Which strain along [001] under uniaxial stress gives WBi2O6 (Aea2) a minimum direct gap of 1.939 eV, within 0.010 eV? To find out, we ran PBEsol calculations in VASP 6.6.1 at several settings. The available settings for this search are -1.6, -0.8, 0, +0.8 and +1.6 %, so the answer has to be taken from these alone.

We begin at -1.6 %, which yields 1.831 eV. The starting setting was at one end of the range, and the value it produced is too low. This leaves only settings on one side to try. We therefore continue with -0.8 %, which yields 1.887 eV. Based on a linear estimate through the last two runs, the target should lie at about -0.06 %. At 0 %, the nearest available setting, the result is 1.942 eV. The search is therefore complete after three runs.

For reference, every run from the preceding steps is collected here in chronological order.

```json
[
  {"strain (%)": -1.6, "minimum direct gap (eV)": 1.831},
  {"strain (%)": -0.8, "minimum direct gap (eV)": 1.887},
  {"strain (%)": 0, "minimum direct gap (eV)": 1.942}
]
```